### Screening crystals of space group Cm for a target effective electron mass

This search looks among 12 crystals of space group Cm for one with an effective electron mass of 0.588 mₑ, within 0.030 mₑ. Candidates are calculated one by one with PBE+D3(BJ) in GPAW 26.7.0. The minimum direct gap of every candidate is known from earlier calculations. We list them below.

```
candidate	minimum direct gap (eV)
As4P3Br3	0.391
Mg2Cd2TeSe3	1.161
Ga8Se7S	0.856
W2MoSe2S4	1.458
Ga6TeSe5	0.655
YBi2SbS6	1.137
ZnSn7O8	0.963
Ga2In2TeS3	0.709
In2Se2S	0.693
HfSn2Se2S4	0.921
AlIn2As2P	0.682
ZrHf3N4Cl4	2.404
```

Earlier results for crystals of space group Cm show a trend. Those with a larger minimum direct gap mostly have a larger effective electron mass. We use this to guide the choice.

First, Ga8Se7S is calculated. The result is 0.123 mₑ. The value falls short of the target. W2MoSe2S4, whose minimum direct gap is larger at 1.458 eV, is calculated next. It gives 0.604 mₑ. With 0.604 mₑ, W2MoSe2S4 meets the target. In total, two runs were made.